This section looks among 12 crystals of three elements for one whose Fermi velocity lies within 0.1 ×10⁵ m/s of 9.6 ×10⁵ m/s. Each candidate was calculated in turn with PBEsol+SOC in VASP. The table below lists the volume per atom of each candidate, taken from earlier calculations.

| candidate | volume per atom (Å³) |
|---|---|
| TaNbC2 (P-6m2) | 11.422 |
| MgAuSn (half-Heusler) | 21.865 |
| Mo2AsP (P-6m2) | 14.943 |
| LiIn2Ru (Heusler) | 16.609 |
| LiY2Ru (Heusler) | 20.225 |
| LiGa2Ru (Heusler) | 13.414 |
| LiRuPb2 (Heusler) | 18.697 |
| HfNbC2 (P-6m2) | 12.094 |
| TiMoN2 (P-3m1) | 9.612 |
| Mo2SbAs (P-6m2) | 17.441 |
| Mo2AsN (P-6m2) | 12.618 |
| ZrMoN2 (P-3m1) | 10.855 |

Earlier results show a tendency among crystals of three elements: a larger volume per atom mostly goes with a higher Fermi velocity. This served as a guide for the choice. I began with ZrMoN2, which gave 3.5 ×10⁵ m/s. With the result too low, a larger volume per atom was called for, and MgAuSn (21.865 Å³) came next, giving 9.6 ×10⁵ m/s. This crystal is the one that was sought, and the search ended after two runs.